Matching a wanted longitudinal speed of sound with one of the crystals with the fcc structure

Which of 16 crystals with the fcc structure has a longitudinal speed of sound of 5.856 km/s, within 0.200 km/s? We calculate the longitudinal speed of sound for one candidate at a time, with PBE in Quantum ESPRESSO 7.5. Each candidate's mean nearest-neighbour distance is known from earlier calculations and is shown below.

```
candidate  mean nearest-neighbour distance (Å)
Tc                                        2.74
Ru                                        2.69
Ti                                        2.91
Au                                        2.94
Ag                                        2.93
Pd                                        2.79
Pt                                        2.81
Mg                                        3.20
Ni                                        2.49
Sc                                        3.27
Ca                                        3.91
La                                        3.73
Pb                                        3.56
Cu                                        2.56
Ir                                        2.74
Re                                        2.77
```

For crystals with the fcc structure, earlier results suggest that the longitudinal speed of sound is mostly lower when the mean nearest-neighbour distance is larger. We let this guide the search.

The calculation for Ca, the first candidate, gives 4.242 km/s.

Too low. We pick a crystal with a smaller mean nearest-neighbour distance, Pb (3.56 Å), and get 2.223 km/s.

This is a step in the wrong direction: Pb breaks the rule of thumb. More than mean nearest-neighbour distance matters here, and we keep looking. Since the value is too low, the next candidate has a smaller mean nearest-neighbour distance: Ni with 2.49 Å, giving 6.022 km/s.

That matches 5.856 km/s closely enough, and we have found our crystal.